At which shear strain between [110] and [001] does AlBP2 (P-4m2) reach a band gap of 0.49 eV, within 0.01 eV? Runs with PBEsol in GPAW answer this. The available settings are 0, +1.5, +3 and +4.5 %, and no others can be run.

First run at 0 % gives 0.51 eV. Run one sat at the edge of the available settings and came out too high. With one side left to search, +3 % is next. Result: 0.44 eV.

The last two runs put the target at about +0.9 % on a straight line. The closest setting, +1.5 %, gives 0.49 eV. The target is met within tolerance after three runs. No further runs.

All runs described above are listed below in the order they were made.

\begin{tabular}{lr}
\hline
strain (\%) & band gap (eV) \\
\hline
0 & 0.51 \\
3 & 0.44 \\
1.5 & 0.49 \\
\hline
\end{tabular}